### Screening crystals of space group R3m by band gap

The task: among 15 crystals of space group R3m, find one with a band gap of 2.10 eV, within 0.20 eV. Each candidate is calculated in turn with HSE06 in VASP. Structure relaxation was done separately, with r2SCAN. Known beforehand is the mean atomic mass of each candidate:

```json
[
  {"candidate": "Al2Ga5As4P3", "mean atomic mass (u)": 56.8},
  {"candidate": "ScAlO3", "mean atomic mass (u)": 24.0},
  {"candidate": "GaAgTe2", "mean atomic mass (u)": 108.2},
  {"candidate": "WSiSn2O8", "mean atomic mass (u)": 48.1},
  {"candidate": "Sn2Pb3Se4S", "mean atomic mass (u)": 120.7},
  {"candidate": "ScInO3", "mean atomic mass (u)": 41.6},
  {"candidate": "AlGa3TlSb5", "mean atomic mass (u)": 104.9},
  {"candidate": "Al4SbAsP2", "mean atomic mass (u)": 45.8},
  {"candidate": "CaAlSbS", "mean atomic mass (u)": 55.2},
  {"candidate": "InTlSe2", "mean atomic mass (u)": 119.3},
  {"candidate": "Al4InSb5", "mean atomic mass (u)": 83.2},
  {"candidate": "MgTe", "mean atomic mass (u)": 76.0},
  {"candidate": "Ga4As3P", "mean atomic mass (u)": 66.8},
  {"candidate": "ZrTiSn2O6", "mean atomic mass (u)": 47.3},
  {"candidate": "ZnGeN2", "mean atomic mass (u)": 41.5}
]
```

Earlier results for crystals of space group R3m show a trend. Those with a higher mean atomic mass mostly have a smaller band gap. This guides the choice. The first candidate is Al4InSb5. Its band gap comes out at 1.55 eV. Too low. We move to a lower mean atomic mass and pick Ga4As3P (66.8 u). The result is 1.64 eV. This falls short. A lower mean atomic mass should help, so Al2Ga5As4P3 is tried. Its mean atomic mass is 56.8 u, its result 1.98 eV. This is within the tolerance. It is the crystal we were looking for.